Searching crystals of space group R-3m for a target density

The aim is to find, among 14 crystals of space group R-3m, one with a density of 5.63 g/cm³, within a tolerance of 0.20 g/cm³. The calculations use LDA in CP2K and are done one candidate at a time.

The following table lists the known mean atomic mass of each candidate.

<table>
<tr><th>candidate</th><th>mean atomic mass (u)</th></tr>
<tr><td>MgSe2</td><td>61</td></tr>
<tr><td>Si4Sn</td><td>46</td></tr>
<tr><td>TiSnC2</td><td>48</td></tr>
<tr><td>NaYS2</td><td>44</td></tr>
<tr><td>NaTlO2</td><td>65</td></tr>
<tr><td>MgTe2</td><td>93</td></tr>
<tr><td>GaCuS2</td><td>49</td></tr>
<tr><td>CsBiF4</td><td>70</td></tr>
<tr><td>NaInSe2</td><td>74</td></tr>
<tr><td>Co3NiSi8</td><td>38</td></tr>
<tr><td>CuBiTe2</td><td>132</td></tr>
<tr><td>MgS2</td><td>29</td></tr>
<tr><td>Si3Ge2</td><td>46</td></tr>
<tr><td>ZrSn3Se8</td><td>90</td></tr>
</table>

Earlier results for crystals of space group R-3m show that those with a higher mean atomic mass mostly have a higher density. This guides the choice of the next candidate. First we calculate Si3Ge2, which gives 3.74 g/cm³. The value lies below the target. The next candidate, NaInSe2, has a higher mean atomic mass of 74 u and yields 5.31 g/cm³. Since the value falls short of the target, ZrSn3Se8 was taken next because of its higher mean atomic mass of 90 u. The result is 5.90 g/cm³. The search ends here without a match. Judging by the results so far and the rule that guided the search, the crystal we are looking for should have a mean atomic mass between 74 u and 90 u, but none of the candidates not yet computed falls in that range. The closest result came from ZrSn3Se8, at 5.90 g/cm³.